The task is to find which of 12 films that contain sulfur has an ionisation energy of 6.166 eV, to within 0.070 eV. The ionisation energy is calculated for one candidate at a time with LDA in CP2K. The crystal structures were relaxed beforehand with PBEsol.

The band gap of each candidate is known from earlier calculations and is listed below.

```
candidate           crystal structure    film  band gap (eV)
Ag2S(100)                        Cmcm   9.3 Å          1.293
Ge5Te4S(010)                       Cm   6.1 Å          0.499
Na3PS4(001)                     I-43m  17.3 Å          2.129
Zn3Cd2Se2S3(11-20)                R3m   6.0 Å          2.033
ZrSO(001)                       P2_13   5.7 Å          2.222
PbS(11-20)                  NiAs type   8.1 Å          0.781
Pb5Te2S3(11-20)                  R-3m   8.6 Å          0.996
Zn4SeS3(010)                       Cm   9.6 Å          2.336
GaInS3(11-20)                     R3c  12.7 Å          1.293
Ge3TeSeS(010)                      Cm   4.0 Å          0.990
CdSO4(100)                     Pmn2_1   9.8 Å          2.718
Pb5Te2Se2S(010)                   R3m   8.8 Å          0.931
```

Among films that contain sulfur, a larger band gap has generally gone with a higher ionisation energy in earlier results, and the search is steered accordingly.

First candidate: PbS(11-20), giving an ionisation energy of 4.679 eV.

The value falls short of the target. We therefore moved to ZrSO(001), whose band gap is larger at 2.222 eV, and obtained 5.757 eV.

The last two results, joined by a straight line, point to a band gap of about 2.769 eV. CdSO4(100), with 2.718 eV, is the closest remaining candidate and gives 7.896 eV.

From the last two results, a linear estimate puts the target at a band gap of roughly 2.317 eV. Among those left, Zn4SeS3(010) is nearest with 2.336 eV. It yielded 6.050 eV.

Search closed after four runs. On the results to date and the rule used to guide the search, the required crystal should have a band gap between 2.336 eV and 2.718 eV. None of the candidates not yet tried falls within that range. The nearest result was that of Zn4SeS3(010), at 6.050 eV.